**On the choice of biaxial strain in the (100) plane for a given minimum optical phonon frequency of ZnAgPt2 (Pmmm)**

The question addressed is which biaxial strain in the (100) plane brings the minimum optical phonon frequency of ZnAgPt2 (Pmmm) to 76 cm⁻¹, within 1 cm⁻¹. Answers are obtained from PET-MAD-S 1.6 calculations carried out in UPET 0.3.1. Within this study, a crystal can be evaluated at -2, -1, 0, +1 and +2 % only.

The search begins at +2 %, where the result is 68 cm⁻¹. The initial calculation was made at an extreme setting and produced a value below the target. This leaves only settings on one side, and the search proceeds to 0 %, for which the result is 73 cm⁻¹. The last two results, joined by a straight line, point to about -1.2 %. Calculation at the nearest available setting, -1 %, returns 76 cm⁻¹. With this result inside the tolerance, the search is complete after three runs.